For SiO2 (I-42d), I want the biaxial strain in the (001) plane that puts the strain normal to the plane at -2.1 %, within 0.2 %. The runs use Tersoff in LAMMPS 22 Jul 2025. My calculations cover -2, -1, +1 and +2 % and nothing else.

At -2 %, the first result is 2.0 %. So far the result is too high, and a crystal that is stretched in a plane usually gets thinner across it. I therefore tried -1 % next and got 1.0 %.

The last two runs, joined by a straight line, point to about +2.1 %. I take +2 % as the nearest setting and obtain -2.0 %. This falls within the tolerance, so I ended the search.